Tuning the density of AlBN2 (P3m1) by biaxial strain in the (0001) plane

The aim here is to find the biaxial strain in the (0001) plane at which the density of AlBN2 (P3m1) reaches 3.50 g/cm³, within 0.01 g/cm³. The calculations use PBEsol in Quantum ESPRESSO. The settings available for the runs were -4.5, -3, -1.5 and 0 %, and no others.

Our first run is at 0 %, and it comes out at 3.32 g/cm³. The value so far is too low. Since stretching a crystal usually lowers its density, the next setting should lie on the side that corrects this, so we try −1.5 %, which gives 3.41 g/cm³.

Drawing a straight line through the last two results, we expect the target at about −3.0 %. The nearest setting we can use is −3 %. It gives 3.50 g/cm³. Since the result now agrees with the target within the tolerance, no further runs are needed.